The target is a defect formation energy of 4.423 eV, within 0.100 eV. The candidates are 10 zinc vacancies. One candidate at a time is calculated with MACE-MPA-0+D3(BJ) in MACE 0.3.16.

The table below lists one value per candidate. That value is the outward shift of the neighbours, taken from earlier calculations.

| candidate | crystal structure | defect | mean outward shift of neighbours (Å) |
|---|---|---|---|
| Zn6Te2Se3S | P3m1 | Zn vacancy (site 5 of 6), cell of 35 atoms | 0.025 |
| TiZn | CsCl type | Zn vacancy, cell of 31 atoms | -0.119 |
| Zn3HgTe2Se2 | Pmm2 | Zn vacancy (site 3 of 3), cell of 31 atoms | -0.170 |
| CaZn5O6 | P3m1 | Zn vacancy (site 3 of 5), cell of 35 atoms | 0.464 |
| Zn5Te3S2 | R3m | Zn vacancy (site 2 of 5), cell of 29 atoms | -0.256 |
| Mg2ZnO3 | Immm | Zn vacancy, cell of 29 atoms | 0.097 |
| ZnCO3 | R-3c | Zn vacancy, cell of 39 atoms | 0.124 |
| ZnSiO3 | Imm2 | Zn vacancy, cell of 29 atoms | 0.081 |
| MgZnSe2 | P3m1 | Zn vacancy (site 3 of 3), cell of 35 atoms | -0.078 |
| MgZnSeS | P3m1 | Zn vacancy, cell of 35 atoms | 0.014 |

For zinc vacancies, the outward shift of the neighbours and the defect formation energy tend to rise together. A larger outward shift of the neighbours usually means a higher defect formation energy. The search uses this pattern.

The search starts with the Zn vacancy in MgZnSe2. The result is 3.309 eV. A result that is too low calls for a larger outward shift of the neighbours. The candidate the Zn vacancy in Mg2ZnO3 has 0.097 Å. It yields 3.653 eV. The target is higher. Hence the Zn vacancy in ZnCO3 is tried, whose outward shift of the neighbours is larger at 0.124 Å. Its value is 4.789 eV. No match was found. For the wanted crystal, the outward shift of the neighbours should lie between 0.097 Å and 0.124 Å. This follows from the results so far and from the rule that guided the search. No candidate left untried falls between these values. The result nearest to this range was that of the Zn vacancy in ZnCO3, at 4.789 eV.